Pressure as a control on the mean nearest-neighbour distance of GaAlAs2 (P3m1)

The aim is to find the pressure at which GaAlAs2 (P3m1) attains a mean nearest-neighbour distance of 2.42 Å, to within 0.01 Å. Calculations with PBEsol in GPAW provide the answer. We restrict the runs to 0, 2, 4 and 8 GPa, and no intermediate settings are computed.

Starting at 0 GPa, we find 2.46 Å.

The value so far is too high. Since pressure usually brings the atoms closer together, the search moves to 4 GPa, which gives 2.42 Å. This is within the tolerance of the target value, so the search ends.